Here we go through 12 crystals of space group I4/mmm, calculating the volume per atom of one at a time with revTPSS in VASP, until one reaches 16.388 Å³ within 0.300 Å³. The mean atomic mass is already known for every candidate and is listed below.

| candidate | mean atomic mass (u) |
|---|---|
| YRh2Si2 | 70.2 |
| Co3NiSi8 | 38.3 |
| NbRe2 | 155.1 |
| NbMo2 | 94.9 |
| NbSi2 | 49.7 |
| Sc2GaN3 | 33.6 |
| Sr2SiO4 | 38.2 |
| NiCu3 | 62.3 |
| LaOs2Si2 | 115.1 |
| CsAuBr3 | 113.9 |
| Mg3Zn2O5 | 28.4 |
| Ti3Pd2 | 71.3 |

The choice is guided by a trend seen in earlier results for crystals of space group I4/mmm: a higher mean atomic mass mostly means a larger volume per atom.

1. First we calculate Co3NiSi8 and obtain 12.497 Å³.
2. This is too low, so we go to a crystal with a higher mean atomic mass: NiCu3, whose mean atomic mass is 62.3 u. It gives 10.988 Å³.
3. This goes against the rule of thumb, since NiCu3 moved away from the target. The mean atomic mass is clearly not the only factor, and the search goes on. Since the value is too low, we move to NbMo2, which has a higher mean atomic mass (94.9 u). The result is 16.275 Å³.

This crystal is the one we were looking for.